At which pressure does Au5HCl4 (I4/mmm) reach a lattice parameter c of 3.97 Å, within 0.01 Å? This is determined by calculations with PET-OMat-S+D3(BJ) in UPET. No runs are provided outside the set 0, 1.5, 3 and 4.5 GPa.

The first run, at 0 GPa, gives 3.92 Å. Result of the first run, at an extreme setting: too low. Settings on one side are therefore excluded, and 1.5 GPa is run next. It gives 3.97 Å. That lies within the tolerance, so no further runs are made.